## Matching a wanted effective hole mass across crystals that contain silicon

This workflow searches 11 crystals that contain silicon for one whose effective hole mass equals 0.52 mₑ to within 0.10 mₑ, calculating candidates one after another with PBEsol in SIESTA. These calculations start from structures relaxed in a preceding step with PBE. As a starting point, the workflow draws on earlier calculations of the minimum direct gap, listed here for every candidate.

```json
[
  {"candidate": "Mg2SiSnAs4 (C2)", "minimum direct gap (eV)": 0.8},
  {"candidate": "TiSiC2 (P3m1)", "minimum direct gap (eV)": 0.8},
  {"candidate": "SiGe3Sn4N8 (P1)", "minimum direct gap (eV)": 1.5},
  {"candidate": "Ti3Pt3SiGe2 (P3m1)", "minimum direct gap (eV)": 1.3},
  {"candidate": "SiC11 (Cm)", "minimum direct gap (eV)": 2.4},
  {"candidate": "Hf2Si3C5 (P3m1)", "minimum direct gap (eV)": 1.1},
  {"candidate": "Zr2SiSnO8 (I-4m2)", "minimum direct gap (eV)": 3.3},
  {"candidate": "Ga2SiO5 (Pnma)", "minimum direct gap (eV)": 3.0},
  {"candidate": "SiGeN2O (Cm)", "minimum direct gap (eV)": 3.4},
  {"candidate": "Si9Ge (R3m)", "minimum direct gap (eV)": 1.3},
  {"candidate": "Mg2SiSnP4 (C2)", "minimum direct gap (eV)": 1.6}
]
```

For crystals that contain silicon, a larger minimum direct gap has mostly been found together with a larger effective hole mass in earlier results. The search uses this to decide which candidate to calculate next.

Starting the search, Si9Ge is calculated first and gives 0.20 mₑ. Since the result lies below the target, a crystal with a larger minimum direct gap is taken next: Mg2SiSnP4, at 1.6 eV, which gives 0.33 mₑ. With the last result too low, SiC11 is chosen next for its larger minimum direct gap of 2.4 eV. Its calculation gives 0.49 mₑ. With this value the crystal meets the requirement, and no further candidates need to be calculated.